**Picking one of the crystals that contain hafnium by its band gap**

I was looking for one among 13 crystals that contain hafnium with a band gap of 1.258 eV, to within 0.200 eV. Each candidate was calculated in turn in VASP using r2SCAN+rVV10. The structures were not relaxed in these runs, as that had already been done with PBEsol.

The table below gives the known mean atomic mass of each candidate.

```
candidate	structure	mean atomic mass (u)
ZrHf2NbO8	P-4m2	55.76
HfTiCN	R3m	63.09
ZrHfN	Cmmm	94.57
Zr3HfS8	P-43m	59.05
Sr2ZrHfO6	P4/mmm	54.09
ZrHfN2	P-6m2	74.43
HfSnO4	P4/mmm	60.20
Hf2TiO6	P-3m1	55.65
CaLa2HfO6	P2_1/c	59.24
HfCdB2O6	R-3	40.85
Hf2SiGeO8	I-4	48.81
HfSi2N4	R3m	41.53
Ba2HfTiSe6	P-3m1	97.48
```

I relied on a trend seen in earlier results for crystals that contain hafnium: a higher mean atomic mass mostly came with a smaller band gap. The search began with Hf2TiO6, for which I got 2.296 eV. The result was above the target, so the next candidate needed a higher mean atomic mass. I chose HfTiCN (63.09 u), which gave 0.000 eV. The last two points, on a straight line, pointed to a mean atomic mass of about 59.01 u. Among the remaining crystals, Zr3HfS8 with 59.05 u was closest. It gave 1.257 eV. That was within the tolerance of the target, so this crystal was the one I was looking for.